Biaxial strain in the (001) plane needed to reach a target strain normal to the plane in Ni7PtSiGe7 (Cm)

We look for the biaxial strain in the (001) plane at which the strain normal to the plane of Ni7PtSiGe7 (Cm) equals -0.775 %, allowing a tolerance of 0.200 %. The answer comes from calculations with r2SCAN in the unnamed code. Calculations are available only at the following settings: -1.6, -0.8, +0.8 and +1.6 %.

The search starts at +1.6 %, and the value there is -1.767 %. Because a crystal that is stretched in a plane usually gets thinner across it, a result that is too low tells us which side to search on. The next run uses +0.8 % and gives -0.844 %. That result is close enough to the target of -0.775 %, and no further runs are needed.